A survey of crystals that contain sulfur for a prescribed band gap

Which of 10 crystals that contain sulfur has a band gap of 2.54 eV, to within 0.10 eV? To answer this, the band gap is calculated with HSE12s in VASP for one candidate at a time. These calculations start from structures that had already been relaxed with HSE06.

Each candidate is listed below with its mean atomic mass, which does not need to be calculated.

```
candidate    structure  mean atomic mass (u)
ScAgS2           I-42d                 54.24
SnS               Cmcm                 75.38
CaS           P6_3/mmc                 36.07
MnS           wurtzite                 43.50
Sc2CuAgS4          I-4                 48.70
Sc2CuAgS4       P222_1                 48.70
CdZnS2           I-42d                 60.48
ScCuS2           I-42d                 43.16
MgS           wurtzite                 28.18
Zn2Cd3Te3S2        R3m                 91.49
```

Previous results for crystals that contain sulfur indicate that the band gap is mostly smaller where the mean atomic mass is higher. This relation informs the selection.

The first calculation, for SnS, gives a band gap of 0.62 eV.

To raise the result, the search moves to a lower mean atomic mass, selecting MnS (43.50 u). The value obtained is 2.46 eV.

This crystal is therefore the one sought, and the search ends.